The question is which of 8 crystals of space group Pmn2_1 has a density of states near the Fermi level of 0.28 states/eV per atom, within 0.01 states/eV per atom. The density of states near the Fermi level is calculated with r2SCAN in Quantum ESPRESSO, one candidate at a time. Structures came from an earlier relaxation with PBEsol.

The mean atomic mass is already known for every candidate, as listed below.

```
candidate,mean atomic mass (u)
NiPdSi2,55.3
HfNiSi2,73.3
VMnP2,42.0
CoNiSi2,43.4
CoAgSi2,55.7
ScTaB2,61.9
MnCoB2,33.9
NiPtSi2,77.5
```

To pick the next candidate, it helps that earlier results for crystals of space group Pmn2_1 show the density of states near the Fermi level mostly falling as the mean atomic mass rises: a higher mean atomic mass tends to mean a lower density of states near the Fermi level.

For VMnP2, the first candidate, the calculation gives 0.66 states/eV per atom. With the last result too high, NiPtSi2 follows (mean atomic mass 77.5 u, which is higher), and it gives 0.26 states/eV per atom. Based on a straight line through the previous two results, a mean atomic mass of about 75.7 u should do it. That makes HfNiSi2 (73.3 u) the best choice left, and it gives 0.28 states/eV per atom. Close enough: this is the crystal that was wanted.